The pressure at which the density of LaAgSO (P3m1) reaches 5.96 g/cm³, within 0.01 g/cm³, is sought by calculations with PET-OMAD-S+D3(BJ) in UPET. No settings other than 0, 0.5, 1 and 1.5 GPa were considered in the runs.

Starting at 0 GPa, a value of 5.88 g/cm³ is obtained. So far the value is too low. 1 GPa is tried next, since pressure raises the density. It gives 5.96 g/cm³. With this, the tolerance is satisfied. In total, two runs were made.